For Lu2TlAg (Heusler), what pressure gives a volume per atom of 22.6 Å³ within 0.1 Å³? Calculations with PET-MAD-S 1.6, done in UPET 0.3.1, will tell us. Keep in mind that the search is limited to the settings 0, 1.5, 3, 4.5 and 6 GPa, because runs can only be carried out at these.

At 0 GPa, the starting point, the calculation yields 23.5 Å³. The result so far is too high. Since pressure lowers the volume per atom, the next setting should lie on the side that corrects this, so we ran 3 GPa, which gave 22.7 Å³. This meets the target within the tolerance, and the search stops here. All together, two runs were made.